**Matching a specified volume per atom among crystals that contain aluminium**

The question is which of 10 crystals that contain aluminium has a volume per atom equal to 14.36 Å³ to within 0.40 Å³. Candidates are calculated one after another with SevenNet-0, using SevenNet.

Candidates and their known mean atomic mass:

| candidate | structure | mean atomic mass (u) |
|---|---|---|
| Al4BAs5 | Imm2 | 49.33 |
| VAlS4 | Cmmm | 34.36 |
| Ti4Al2CN | P-3m1 | 33.93 |
| ScAl2GaN4 | P3m1 | 28.08 |
| CaZrAl2Se6 | I-42m | 65.91 |
| V2AlC | P6_3/mmc | 35.22 |
| Al7As2P3N2 | Cm | 32.83 |
| ScAlInN3 | I4mm | 38.13 |
| TiAlO3 | R-3 | 24.57 |
| Al2Ge2O7 | C2/c | 28.29 |

Earlier results for crystals that contain aluminium show that those with a higher mean atomic mass mostly have a larger volume per atom. This guides the choice of candidates.

Candidate 1: TiAlO3. Calculated volume per atom: 9.71 Å³. Since the value falls short of the target, the search moves to a higher mean atomic mass. ScAlInN3, at 38.13 u, gives 11.21 Å³. Below target. Selecting a higher mean atomic mass: Al4BAs5, mean atomic mass 49.33 u, result 21.42 Å³. Outcome: no match. Expected range of mean atomic mass, derived from the results so far and the search rule: 38.13 u to 49.33 u. Untried candidates within this range: none. Closest computed value: 11.21 Å³, for ScAlInN3. Runs performed: three runs.